### Finding the pressure at which CaF2 (fluorite) reaches a set density

Goal: a density of 3.454 g/cm³ for CaF2 (fluorite), within 0.010 g/cm³, by adjusting the pressure. All runs use r2SCAN in VASP. The available settings are 0, 2, 4 and 8 GPa. I cannot run the calculation at any other value.

I start at 0 GPa, which gives 3.215 g/cm³. At this point the result was too low. It is known that pressure raises the density, so the next run used 2 GPa and gave 3.281 g/cm³.

A straight line through the last two runs reaches the target at about 7.2 GPa. The nearest available setting is 8 GPa, which gives 3.460 g/cm³. With that, the target is met and no further runs are needed.